Dependence of the mean nearest-neighbour distance of RbF (rock salt) on biaxial strain in the (111) plane

Calculations with PBEsol+D3(BJ), performed in SIESTA, were used to establish at which biaxial strain in the (111) plane the mean nearest-neighbour distance of RbF (rock salt) came to 2.775 Å within a tolerance of 0.001 Å. Runs were possible only at the following settings: 0, +0.8, +1.6 and +2.4 %.

A first calculation was carried out at 0 % and gave 2.762 Å. The current value was too low, and because stretching a crystal usually moves its atoms apart, the search turned to the side this implied. At +0.8 % the result was 2.769 Å. A linear estimate put the target at approximately +1.49 %. The closest setting that could be used was +1.6 %, where the result was 2.775 Å. This met the target of 2.775 Å within the tolerance, and no further runs were made.